Which of 15 crystals of two elements had a maximum instantaneous d-shell moment of 1.95 μB, within 0.07 μB? The maximum instantaneous d-shell moment was calculated for one candidate at a time with PBEsol+DMFT in w2dynamics. The calculations started from structures that had already been relaxed with r2SCAN. The DMFT results are for the paramagnetic state at 600 K. Previous calculations supplied the starting point, namely the maximum lasting d-shell moment of each candidate, listed here.

| candidate | max. lasting moment of a d shell (μB) |
|---|---|
| Mn3Sn (Fm-3m) | 3.674 |
| TiS (I4_1md) | 0.000 |
| NbAs2 (C2/m) | 0.000 |
| GaFe5 (Cmmm) | 2.221 |
| TiW3 (Fm-3m) | 0.118 |
| Ti3Cu4 (I4/mmm) | 0.385 |
| TiGe (Pnma) | 0.060 |
| Fe3Pt (Cu3Au type) | 2.264 |
| CrRh3 (Cu3Au type) | 1.977 |
| PdRh2 (Immm) | 0.224 |
| VW2 (I4/mmm) | 0.072 |
| Pd2Mo (Immm) | 0.173 |
| CoPt7 (Fm-3m) | 1.912 |
| MnIr (P4/mmm) | 3.046 |
| VNi3 (I4/mmm) | 0.250 |

Among crystals of two elements, a larger maximum lasting d-shell moment had mostly gone together with a larger maximum instantaneous d-shell moment in earlier results. The search made use of this.

Pd2Mo was calculated first. Its maximum instantaneous d-shell moment came to 1.84 μB.

Since the value was below the target, VNi3 was tried next, with a larger maximum lasting d-shell moment of 0.250 μB. The result was 1.91 μB.

This crystal met the target, and the search ended there.